We sought, among 14 crystals of space group R-3m, a crystal with a Debye temperature of 485.91 K to within 10.00 K. Candidates were calculated one after another with PBE using VASP.

The mean atomic mass of each candidate is already known and is listed below.

| candidate | mean atomic mass (u) |
|---|---|
| FeO | 36 |
| InP | 73 |
| Hf3PtS8 | 82 |
| Al2PN | 25 |
| ScTlTe2 | 126 |
| LiAlO2 | 16 |
| NaAgCl2 | 50 |
| CsK3Cl4 | 49 |
| LiAsO2 | 28 |
| MgZn4O5 | 37 |
| Ca3ZnO4 | 31 |
| NiO | 37 |
| NaLi6BiO6 | 26 |
| InCuO2 | 53 |

Earlier results for crystals of space group R-3m show that those with a higher mean atomic mass mostly have a lower Debye temperature. This trend was used to guide the choice among the candidates.

The search started with Ca3ZnO4, whose Debye temperature comes out as 443.93 K. To raise the result, we selected a crystal with a lower mean atomic mass: Al2PN, at 25 u. Its calculation yields 524.53 K. To lower the result, we selected a crystal with a higher mean atomic mass: LiAsO2, at 28 u. Its calculation yields 483.35 K. This crystal thus satisfies the target of 485.91 K within the tolerance and is the one sought.